At which biaxial strain in the (100) plane does the density of TaNb2Ru3 (P4/mmm) come to 11.649 g/cm³, within 0.030 g/cm³? The question is addressed by calculations with PBE, carried out in VASP. Because the runs were restricted to -3.6, -2.4, -1.2 and 0 %, intermediate settings are not considered here.

For the first run, at 0 %, the value obtained is 11.579 g/cm³.
It is known that stretching a crystal usually lowers its density. With the current value too low, the search therefore continues at -1.2 %, where the result is 11.706 g/cm³.
The target 11.649 g/cm³ falls between the results for -1.2 % and 0 %, which are adjacent settings. Both miss the tolerance. Closest: -1.2 %, at 11.706 g/cm³. A straight line between the two results crosses the target near -0.7 %.